Which of the 10 crystals that contain sodium has a band gap within 0.2 eV of 5.9 eV? I calculated the candidates in turn with HSE06@PBE, using GPAW. Structural relaxation was carried out separately, with PBE, prior to these calculations. The mean atomic mass is already known for all candidates:

```
candidate	structure	mean atomic mass (u)
NaAlO2	R-3m	20.5
Na2TaNbO6	C2/c	41.6
NaLiP2F12	R-3m	20.0
Na2HCl	P4/mbm	20.6
NaLiH2	P4/mmm	8.0
KNaGeAs2	C2	56.9
KNa2AuO2	Imm2	52.3
NaLaTeSe	R3m	92.1
NaI	rock salt	74.9
NaLiAg2O2	C2/c	46.3
```

Among crystals that contain sodium, a higher mean atomic mass has generally gone together with a smaller band gap in earlier results. The selection here is guided accordingly. Starting with NaLiP2F12, the result is 9.6 eV. The value is too high. Moving to a higher mean atomic mass, the next candidate was KNaGeAs2, with 56.9 u, and it gave 1.4 eV. Draw a straight line through the last two points. It reaches the target at a mean atomic mass of roughly 36.6 u. Na2TaNbO6, at 41.6 u, is the closest match left. It gives 5.8 eV. With this result, the crystal sought has been found, after three runs.